### Searching cadmium-doped crystals that contain palladium for a chosen change in volume per atom

A change in volume per atom of 1.767 %, within 0.100 %, is wanted from one of 9 cadmium-doped crystals that contain palladium. Calculations with PBE in VASP 6.6.1 test the candidates one after another. The distance to the site's neighbours of every candidate is known from earlier calculations. The table lists them.

```
candidate  crystal structure                      defect  mean distance to neighbours (Å)
ZnAl4Pd                 I422  Cd-doped, cell of 24 atoms                             2.75
Al3Pd2                 P-3m1  Cd-doped, cell of 30 atoms                             2.70
LiPdPt6               P4/mmm  Cd-doped, cell of 32 atoms                             2.82
LiTlPd2               I4/mmm  Cd-doped, cell of 32 atoms                             2.85
PdBi               NiAs type  Cd-doped, cell of 32 atoms                             2.85
CaPd2            cubic Laves  Cd-doped, cell of 24 atoms                             2.75
NaPd3O4                Pm-3n  Cd-doped, cell of 32 atoms                             2.44
AuPd                  P4/nmm  Cd-doped, cell of 32 atoms                             2.87
Tl2PdCl4              P4/mmm  Cd-doped, cell of 28 atoms                             2.97
```

In cadmium-doped crystals that contain palladium, a larger distance to the site's neighbours tends to come with a smaller change in volume per atom. Earlier results show this, and it steers the next pick.

1. First comes Cd-doped ZnAl4Pd, with a result of 2.462 %.
2. We need to come down, so we choose Cd-doped LiPdPt6, whose distance to the site's neighbours is larger, at 2.82 Å. This gives 1.711 %.

So this crystal is the one. The search took two runs.